The question addressed here is which share of Ta replaced by Nb yields a formation energy of -1.8106 eV/atom for TaAsO5 (Pnma), within 0.0050 eV/atom. It is answered by PBE calculations in SIESTA. The settings accessible to the calculations are restricted to 0, 25, 50, 75 and 100 %.

The search is started at 0 %, which yields -1.8629 eV/atom. A value that was too low was obtained at the extreme setting used first, so that only one side of the range was left to be searched. The calculation with 25 % gave -1.8365 eV/atom. The straight line through the two latest values crosses the target at roughly 50 %. Accordingly, 50 % is chosen as the nearest available setting, and -1.8102 eV/atom is obtained. This result meets the target within the tolerance. The search was accordingly concluded, three runs having been made in all.